## The biaxial strain in the (0001) plane needed for a given Fermi velocity of ReTeS (R3m)

The aim is a Fermi velocity of 2.91 ×10⁵ m/s for ReTeS (R3m), within 0.03 ×10⁵ m/s, by changing the biaxial strain in the (0001) plane. Each setting was calculated with r2SCAN+D3(BJ), using GPAW 26.7.0. Keep in mind that we can only run the calculations at -1, 0, +1 and +2 %, so the answer has to be one of those settings.

A first run at 0 % gives 3.12 ×10⁵ m/s. That is too high, and one run alone does not tell which way to go, so the second run is at +2 %. It gives 2.60 ×10⁵ m/s.

A straight line through the last two runs reaches the target at about +0.8 %. The nearest setting available is +1 %, which gives 2.92 ×10⁵ m/s. So +1 % does it, with 2.92 ×10⁵ m/s against a target of 2.91 ×10⁵ m/s. In total the search needed three runs.